For WMoO6 (Amm2), the aim is a band gap of 2.512 eV, within 0.010 eV. The question is what shear strain between [010] and [001] gets there, and HSE06 calculations in VASP answer it. Before these calculations, the crystal structures had been relaxed with PBE. The search is confined to 0, +1.12, +2.25 and +3.38 %, as these are the only settings at which runs can be made.

The search opens at 0 %, with a result of 2.668 eV. With the first run at a limit of the range and its value too high, the remaining candidates all lie on one side. Trying +2.25 % next gives 2.513 eV. At +2.25 %, with 2.513 eV, the target of 2.512 eV is reached within the tolerance.